For Mg3P2 (Pn-3m), which share of P replaced by As gives a mean nearest-neighbour distance of 2.631 Å, within 0.004 Å? We answer this with calculations in SIESTA 5.4.2, using PBEsol. The choice of settings is limited to 0, 25, 50, 75 and 100 %, and no further values can be calculated.

The first run, at 0 %, gives 2.610 Å. With the first run already at an end of the range and its value too low, there was just one direction left to go. Moving that way to 50 % gave 2.623 Å. A linear estimate from the last two runs puts the target at roughly 81 %. We therefore run at 75 %, the closest available setting, and obtain 2.633 Å. That is close enough to the target to count, and the search ends here.